On the refractive index of crystals of two elements and the search for a target value

We search 12 crystals of two elements for a refractive index of 2.099, allowing a tolerance of 0.030. Each candidate is treated individually with the unnamed plane-wave code at the r2SCAN level. The geometries used here were obtained from an earlier relaxation with PBEsol.

Previously calculated values of the band gap are available for all candidates and are reported in the table that follows.

| candidate | structure | band gap (eV) |
|---|---|---|
| SiC | zinc blende | 1.7 |
| Al2O3 | R-3 | 6.8 |
| NaCl | rock salt | 6.0 |
| Si3N4 | I-43d | 4.7 |
| CaF2 | fluorite | 8.1 |
| CaF2 | P4/mmm | 5.8 |
| BN | wurtzite | 5.7 |
| CaF2 | Pmc2_1 | 7.1 |
| CaF2 | Pnma | 8.8 |
| SrTe | rock salt | 2.1 |
| CaF2 | rutile | 7.6 |
| AgCl | rock salt | 1.5 |

Among crystals of two elements, previous calculations indicate that a larger band gap generally accompanies a lower refractive index, and the selection is made accordingly.

The first candidate is CaF2 (P4/mmm), with a calculated refractive index of 1.494. With the result too low, SrTe is selected for its smaller band gap (2.1 eV). Its calculated value is 2.334. The result being too high, the search proceeds to Si3N4, whose band gap of 4.7 eV is larger. It returns 2.094. This crystal is therefore the one sought, and the search ends after three runs.